The biaxial strain in the (111) plane at which the in-plane stress of Ni2SiO4 (spinel) reaches -12.2 GPa, within 1.0 GPa, is sought here by calculations with MACE-MPA-0 in MACE. The settings considered here are restricted to -2.4, -1.2, +1.2 and +2.4 %.

Starting at -1.2 %, the calculation gives -5.5 GPa. It is known that more stretching needs more tensile stress. With the current value too high, the calculation was therefore repeated at -2.4 %, which yielded -11.6 GPa. The result is therefore sufficiently close to the target of -12.2 GPa, and no further runs were needed.